# Pressure and the lattice parameter b of ZrNi (Cmcm)

At which pressure does the lattice parameter b of ZrNi (Cmcm) reach 9.77 Å, within 0.01 Å? Calculations with PBEsol in ABINIT 10.8.3 answer this. Only the settings 0, 5, 10 and 15 GPa are available for runs.

At 0 GPa, the first run yields 9.87 Å. The value so far is too high. It is known that pressure usually shortens the lattice parameters. The next run therefore used 10 GPa and gave 9.68 Å.

By a linear estimate from the last two runs, the target lies near 5.3 GPa. The closest setting is 5 GPa. Its result is 9.77 Å. This is within the tolerance, and the search ends.

Each run is listed in the table below, in sequence.

| pressure (GPa) | b (Å) |
|---|---|
| 0 | 9.87 |
| 10 | 9.68 |
| 5 | 9.77 |